## Search among crystals of space group P-4m2 for a given band gap

Which of 9 crystals of space group P-4m2 has a band gap of 2.87 eV, within 0.10 eV? The band gap is calculated with rSCAN in GPAW 26.7.0, one candidate at a time. Structural relaxation used a different method, PBE.

The table gives the known mean atomic mass for every candidate.

| candidate | mean atomic mass (u) |
|---|---|
| GaAlN2 | 31.2 |
| GaAlAs2 | 61.6 |
| InAlSb2 | 96.3 |
| Mg2PbP2 | 63.6 |
| HfSnO4 | 60.2 |
| GaAlP2 | 39.7 |
| AlGaBi2 | 128.7 |
| InBAs2 | 68.9 |
| GaAlSb2 | 85.1 |

The choice is guided by earlier results for crystals of space group P-4m2: where the mean atomic mass is higher, the band gap is mostly smaller.

GaAlAs2 is run first and yields 1.31 eV.

Below the target. A lower mean atomic mass is tried with GaAlN2 (31.2 u), which gives 3.28 eV.

On a straight line through the last two points, the target lies near a mean atomic mass of 37.5 u. GaAlP2 (39.7 u) is nearest and yields 1.93 eV.

Outcome: no match. The results and the search rule set a window for mean atomic mass from 31.2 u to 39.7 u. No untried candidate lies in the window. The closest result was 3.28 eV, for GaAlN2.